### The biaxial strain in the (001) plane at which Si2GeSn (P-4m2) attains a specified density

For Si2GeSn (P-4m2), the question is which biaxial strain in the (001) plane yields a density of 4.325 g/cm³, within 0.004 g/cm³. The answer is sought through r2SCAN calculations performed with GPAW. The admissible settings are limited to -1.5, -1, -0.5 and 0 %.

The search begins at 0 %, which gives 4.243 g/cm³. At this stage the result is too low. It is known that stretching a crystal usually lowers its density. The search therefore moves to −1 %, where the value is 4.296 g/cm³.

On a linear estimate from the last two runs, about −1.55 % is required. The run at −1.5 %, closest to this, gives 4.324 g/cm³. With 4.324 g/cm³ at −1.5 %, the requirement is satisfied. In all, three runs were made.